To find the biaxial strain in the (001) plane giving Ba3ZrTi2O9 (P4/mmm) a mean nearest-neighbour distance of 2.1687 Å (tolerance 0.0009 Å), a series of rigid-ion Morse calculations was carried out in LAMMPS. Results can only be obtained for -3.6, -2.4, -1.2 and 0 %.

The initial calculation, at 0 %, returns 2.1723 Å. At this stage the result is too high. It is known that stretching a crystal usually moves its atoms apart, so the search moved to -1.2 %, which gave 2.1683 Å.

The result is within the tolerance, and no further runs are needed. An interpolation between the runs puts the point of exactly 2.1687 Å at roughly -1.08 %.